Screening crystals of space group P3m1 that contain nitrogen by formation energy

Among 9 crystals of space group P3m1 that contain nitrogen, we want one with a formation energy of -0.783 eV/atom, give or take 0.040 eV/atom. The calculations use rVV10 in VASP and treat one candidate per run.

Earlier calculations have already provided the mean nearest-neighbour distance of these candidates. They are listed here.

| candidate | mean nearest-neighbour distance (Å) |
|---|---|
| Ga2PN | 2.104 |
| AlGaSbN | 2.135 |
| ZrHfNb2N4 | 2.255 |
| ZrNb2VN4 | 2.204 |
| B2PN | 1.709 |
| TaNbN | 2.202 |
| ZrNb2WN4 | 2.216 |
| ZrTaNb2N4 | 2.243 |
| Al2PN | 2.044 |

Among crystals of space group P3m1 that contain nitrogen, a larger mean nearest-neighbour distance has mostly gone with a lower formation energy in earlier results, and the search uses this to choose the next candidate.

1. The first candidate is ZrNb2WN4, and its formation energy comes out as -0.954 eV/atom.
2. Since the value is too low, we pick AlGaSbN, whose mean nearest-neighbour distance is smaller at 2.135 Å. The calculation gives -0.095 eV/atom.
3. A straight line through the last two results puts the target at a mean nearest-neighbour distance of about 2.200 Å. Of the candidates left, TaNbN comes nearest (2.202 Å), and it gives -0.792 eV/atom.

This is the crystal the search was looking for.